For CaF2 (fluorite), the biaxial strain in the (001) plane is changed until the minimum direct gap comes to 7.534 eV, within 0.004 eV. Method: PBE+D3(BJ). Program: VASP. Runs are available only at -3, -2, -1 and 0 %.

First run: 0 %, giving 7.487 eV.

First run: extreme setting, value too low. Remaining settings lie on one side. Run at −1 % gives 7.533 eV.

That is close enough to 7.534 eV. Search done after two runs.